This search looks through 15 crystals of three elements for a band gap of 3.36 eV, within 0.30 eV. I ran HSE03 calculations in VASP 6.6.1 for one candidate after another. The geometries come from a prior relaxation with PBEsol. The candidates and their known mean atomic mass are as follows.

| candidate | structure | mean atomic mass (u) |
|---|---|---|
| Si2GeO6 | C2 | 25.0 |
| AlIn2Sb3 | Cc | 103.7 |
| In3SbAs2 | P3m1 | 102.7 |
| Ti3AlN | Pm-3m | 36.9 |
| ZrTiO4 | Cmmm | 33.8 |
| CeGeO4 | I4_1/a | 46.1 |
| Na2SO4 | Fddd | 20.3 |
| AlIn2N3 | P3m1 | 49.8 |
| TaInS2 | P-6m2 | 90.0 |
| Si3GeO8 | P2/m | 23.7 |
| GaInSb2 | P-4m2 | 107.0 |
| Gd2SeO2 | P-3m1 | 85.1 |
| Ga2InN3 | Immm | 49.4 |
| Sr3SbCl3 | Pm-3m | 70.1 |
| Al3PN2 | P3m1 | 23.3 |

For crystals of three elements, earlier results show that a higher mean atomic mass mostly goes with a smaller band gap, and I choose the next candidate on that basis.

Starting candidate: TaInS2, result 0.00 eV.

The result is below the target. Next came CeGeO4, with a lower mean atomic mass of 46.1 u, which gave 3.07 eV.

The calculation for CeGeO4 gave 3.07 eV, which meets the target of 3.36 eV. The search took two runs.